Choice of the biaxial strain in the (001) plane for a wanted minimum direct gap in AlGa5N6 (Cm)

The minimum direct gap of AlGa5N6 (Cm) is to be brought to 1.746 eV, within 0.020 eV. The required biaxial strain in the (001) plane is found by runs with PBE, done in VASP. Runs are possible only at -2.4, -1.2, 0, +1.2 and +2.4 %.

At 0 %, a first value of 2.043 eV is obtained. This result is too high. To find the direction, a second run is needed. At -2.4 %, it gives 2.131 eV. The wrong way was taken. The search turns back, to +1.2 %. There, 1.928 eV is found. The step went the right way. It fell short, so +2.4 % is taken next. It gives 1.755 eV. The tolerance is met, so no further runs are needed.